## Searching crystals of space group I-43m that contain oxygen for a chosen lattice parameter a

Using PBE+U in VASP 6.6.1, we calculate the lattice parameter a of 11 crystals of space group I-43m that contain oxygen one at a time until one reaches 10.62 Å, within 0.10 Å.

The table below lists the mean atomic mass of each candidate, which is already known.

```
candidate   mean atomic mass (u)
Ga4Ni3O6F6                  35.0
Mn3P4O6F6                   26.2
Sr4V6WO16                   40.6
VAg3O3                      60.4
Ni3Sb4O6F6                  46.0
Mn3Sb4O6F6                  45.4
Ba4V7O16                    43.0
Mg4V6WO16                   31.2
Ba4NbV6O16                  44.6
Ni3As4O6F6                  36.1
Rb3GdO3                     66.0
```

Earlier results for crystals of space group I-43m that contain oxygen show that those with a higher mean atomic mass mostly have a larger lattice parameter a. This trend guides the choice among the candidates.

For Mg4V6WO16, the first candidate, the calculated lattice parameter a is 9.41 Å.

Being below the target, this result leads us to Ba4NbV6O16, which has a higher mean atomic mass of 44.6 u. The calculation returns 10.31 Å.

A straight line through the last two results puts the target at a mean atomic mass of about 49.2 u. Among the remaining candidates, Ni3Sb4O6F6 comes nearest, at 46.0 u, and it gives 8.20 Å.

For Ni3Sb4O6F6, the value moved the wrong way despite its mean atomic mass, which shows that other factors play a part. The search goes on. As the value is too low, the next candidate should have a higher mean atomic mass. For Rb3GdO3, with 66.0 u, the calculation gives 11.45 Å.

The last two results, joined by a straight line, point to a mean atomic mass of about 60.9 u. We take VAg3O3, whose mean atomic mass of 60.4 u is closest, and obtain 10.57 Å.

This crystal is therefore the one being looked for, and the search stops.